To find which of 11 crystals that contain sulfur has a band gap within 0.100 eV of 2.093 eV, I calculated the candidates in turn with GLLB-SC, using GPAW. All structures had been relaxed with HSE06 first, and I used them as they were.

The mean atomic mass is already known for every candidate, and I list it below.

```
candidate	structure	mean atomic mass (u)
GaCd2CuS4	I-42m	60.8
Au2S	Pn-3m	142.0
Mg2SeS	P-4m2	39.9
Ga4Si2SeS	I-4	55.8
AlAgS2	I-42d	49.7
SnS2	I-42d	60.9
Ge2Bi2S5	Cm	80.4
HgPb2SeS2	P-3m1	126.3
ZnAg2SnS4	I-42m	66.0
ScCuS2	R-3m	43.2
In2S3	R-3c	65.2
```

From what we already know about crystals that contain sulfur, a smaller band gap usually comes with a higher mean atomic mass. That guided the next pick.

The first crystal I calculated was ZnAg2SnS4, which gave 1.305 eV.

Too low. Next I took AlAgS2, whose mean atomic mass is lower (49.7 u), and got 3.768 eV.

A straight line through the last two results puts the target at a mean atomic mass of about 60.8 u. Of the crystals left, GaCd2CuS4 comes nearest (60.8 u), and it gave 2.030 eV.

So this one fits, and I did not need to look further.